The strain along [1-100] under uniaxial stress is sought at which the band gap of Li2TaNbO6 (R3) comes to 5.40 eV, to within 0.01 eV. Runs use HSE06@PBE with GPAW 26.7.0. All crystal structures are those relaxed with PBEsol before the present runs. The entries for this crystal cover 0, +1.5, +3 and +4.5 % and no other settings.

The first run, at +4.5 %, gives 5.28 eV. Because the first run, at the end of the range, gave too low a value, all remaining candidates lie on one side. The next is +1.5 %, with a result of 5.40 eV. This meets the target: at +1.5 % the result is 5.40 eV, after two runs.